The question: which of 10 crystals of three elements has a minimum direct gap of 1.31 eV, within 0.06 eV? The minimum direct gap is calculated with PBE+D3 in CP2K 2026.2, one candidate at a time. The atomic positions and cells had already been relaxed with PBEsol.

The mean atomic mass is available for all candidates:

```
candidate           mean atomic mass (u)
Al2SbAs (P3m1)                        63
Al5In2As7 (I-4m2)                     64
MgZn4Te5 (R3m)                        92
BaSnO3 (Imma)                         61
KCu3S2 (C2/m)                         49
Al2Ga3P5 (R3m)                        42
MgZn2O3 (P3m1)                        34
Zn3CdO4 (Cm)                          47
Na4TeO5 (P-1)                         30
CaLi4N2 (I4_1/amd)                    14
```

Earlier results on crystals of three elements help here. Where the mean atomic mass is higher, the minimum direct gap is mostly smaller. The next candidate is chosen on this basis.

Starting with Na4TeO5, we obtain 2.11 eV. We are above the target. We pick a crystal with a higher mean atomic mass. That is BaSnO3, with 61 u, and it gives 0.83 eV. The linear estimate from the last two results is a mean atomic mass of about 49 u. Among the remaining candidates, KCu3S2 is nearest, with 49 u. The result is 0.51 eV. KCu3S2 did not behave as the rule of thumb predicts. Its result is further from the target. The mean atomic mass is only part of the picture. We are below the target. We pick a crystal with a lower mean atomic mass. That is MgZn2O3, with 34 u, and it gives 1.25 eV. This crystal is the one sought. The search took four runs.